One candidate at a time, PET-OMat-S calculations in UPET give the maximum zone-centre phonon frequency without LO shift of 10 crystals of three elements, until one reaches 250.8 cm⁻¹ within 20.0 cm⁻¹. Each candidate's bulk modulus, as obtained in earlier calculations, is given in the table.

| candidate | structure | bulk modulus (GPa) |
|---|---|---|
| Li2CuSn | F-43m | 54.27 |
| NaTiAs | P4/nmm | 40.77 |
| ScTaC2 | P6_3/mmc | 218.55 |
| Al3Ni2Ag | P2/m | 127.57 |
| VFeO3 | R32 | 181.40 |
| Co4Si3Ge | Pm | 175.44 |
| Co2NiRh | P4/mmm | 123.12 |
| Hf4Pt7Ge6 | Im-3m | 159.49 |
| Cu2AgSn | Heusler | 97.52 |
| Na2Cd3Se4 | P-43m | 32.38 |

Earlier results for crystals of three elements show that those with a higher bulk modulus mostly have a higher maximum zone-centre phonon frequency without LO shift, which guides the choice.

Al3Ni2Ag comes first and gives 335.1 cm⁻¹. Too high, so we move to a lower bulk modulus: Cu2AgSn, with 97.52 GPa, gives 155.9 cm⁻¹. Linear estimation from the last two results suggests a bulk modulus near 113.43 GPa. Among the remaining crystals, Co2NiRh with 123.12 GPa is closest and gives 237.8 cm⁻¹. This is within tolerance of the target, 250.8 cm⁻¹, so this crystal is the one sought. The search took three runs.